Which share of Al replaced by Cd gives Al2Ni (CdI2 type) a lattice parameter a of 2.819 Å, within 0.002 Å, is the question here, and calculations with r2SCAN in VASP settle it. We restrict the runs to 0, 5.56, 12.5 and 25 %, and no intermediate settings are computed.

Starting at 5.56 %, we find 2.786 Å.

The value lies below the target. One run alone does not reveal the direction, so we try 0 % next and obtain 2.770 Å.

Drawing a straight line through the two latest results puts the target near 17.0 %. At 12.5 %, the closest setting on offer, the result is 2.801 Å.

The linear estimate from the last two runs points to about 19.8 %. We run the nearest available setting, 25 %, and obtain 2.818 Å.

This meets the target of 2.819 Å within the tolerance, so no further runs are needed.